Which of the 12 crystals of space group Amm2 that contain platinum reaches a minimum optical phonon frequency of 120.0 cm⁻¹, within 2.0 cm⁻¹? We answer this by calculating candidates one at a time with MACE-MPA-0 in MACE. Below are the values of volume per atom for all candidates, as obtained in earlier calculations.

| candidate | volume per atom (Å³) |
|---|---|
| Mn2Fe3Ni3Pt4 | 13.4 |
| ScTiPt2 | 17.2 |
| Fe3CoNiPt | 12.4 |
| Co3Pd2PtSi3 | 12.6 |
| Ti3PtSi4 | 14.3 |
| Ni3Pd2PtSi3 | 12.8 |
| ScNbPt2 | 17.6 |
| Co3PtSi4 | 12.0 |
| Fe2Co2NiPt | 12.2 |
| Ti3Pd2PtGe3 | 15.8 |
| NiPt2Ge2 | 15.4 |
| PdPt3Si4 | 14.4 |

Within crystals of space group Amm2 that contain platinum, earlier results link a larger volume per atom to a lower minimum optical phonon frequency in most cases. This relation shapes the choice of candidates. The first candidate is Ti3Pd2PtGe3, and its minimum optical phonon frequency comes out as 68.5 cm⁻¹. Too low. We therefore moved to a smaller volume per atom and took Fe2Co2NiPt, with 12.2 Å³. It yields 121.9 cm⁻¹. The result lies close enough to 120.0 cm⁻¹, which makes this crystal the one we wanted. The search ended after two runs.